### Finding the thickness of a film with (111) faces that gives Li2Se (antifluorite) a target mean nearest-neighbour distance

This search asks at which thickness of a film with (111) faces the mean nearest-neighbour distance of Li2Se (antifluorite) reaches 2.5550 Å, within 0.0010 Å. PET-OMat-S calculations in UPET 0.3.1 answer it. For this question, the data set offers runs at 6.9, 10.3, 13.7 and 17.2 Å and nowhere else.

The first run, at 13.7 Å, gives 2.5730 Å. The value lies above the target. A single run cannot tell the direction, so we try 17.2 Å next and obtain 2.5787 Å. Since the result moves away from the target, the next run goes to 6.9 Å, on the other side. It gives 2.5551 Å. That matches the target of 2.5550 Å within the tolerance, and the search ends after three runs.